The aim here is to find the biaxial strain in the (0001) plane at which MoP (WC type) has a density of states near the Fermi level of 0.326 states/eV per atom, within 0.005 states/eV per atom. The calculations use r2SCAN in Quantum ESPRESSO. The crystal structures were relaxed with PBEsol before these calculations. Runs exist for -2.4, -1.2, 0, +1.2 and +2.4 % and for no other settings.

A first calculation at +1.2 % comes out at 0.388 states/eV per atom. That is too high, and one run doesn't show which way to go, so a second run follows at 0 %. It gives 0.360 states/eV per atom.

The last two points, joined by a straight line, hit the target at about −1.5 %. At −1.2 %, the nearest setting on offer, the result is 0.338 states/eV per atom. A linear estimate from the last two runs points to about −1.9 %. We use −2.4 %, the closest setting available, and get 0.324 states/eV per atom. That result is within the tolerance, which ends the search.